Which of the crystals that contain hafnium has the wanted density

Which of 15 crystals that contain hafnium has a density of 12.16 g/cm³, within 0.20 g/cm³? The density is calculated for one candidate at a time with r2SCAN in the unnamed plane-wave code.

The mean atomic mass is known for all candidates and is given below.

\begin{tabular}{lrr}
\hline
candidate & structure & mean atomic mass (u) \\
\hline
HfMoC & R3m & 95 \\
HfTi7Si8 & Pm & 46 \\
HfNb3CN3 & Amm2 & 64 \\
KLaHf2Se6 & P4/mmm & 101 \\
HfW2C3 & P-3m1 & 97 \\
CaHfN2 & R-3m & 62 \\
HfTa2Nb2N5 & I4/mmm & 80 \\
HfTi2NbSi4 & Pmmm & 60 \\
Hf3TiN4 & P-6m2 & 80 \\
Zr2HfSnSe2O6 & Fmm2 & 61 \\
ZrHf3N4 & I4/mmm & 85 \\
HfWO4 & Pmn2\_1 & 71 \\
HfTi3Si4 & Pmmm & 54 \\
ZrHf3C4 & Cmmm & 84 \\
HfNbB2 & Pmn2\_1 & 73 \\
\hline
\end{tabular}

Among crystals that contain hafnium, a higher mean atomic mass mostly goes with a higher density, as earlier results show. We use this to choose among the candidates.

The first candidate is HfTi2NbSi4. Its density comes out as 6.40 g/cm³.

The result is below the target. The next choice is a crystal with a higher mean atomic mass: HfW2C3, at 97 u. It gives 14.70 g/cm³.

Linear estimate from the last two results: mean atomic mass about 86 u. The nearest remaining candidate, ZrHf3N4 at 85 u, gives 12.11 g/cm³.

No further crystals need to be checked, because this result is within the tolerance. This crystal is the one that was looked for.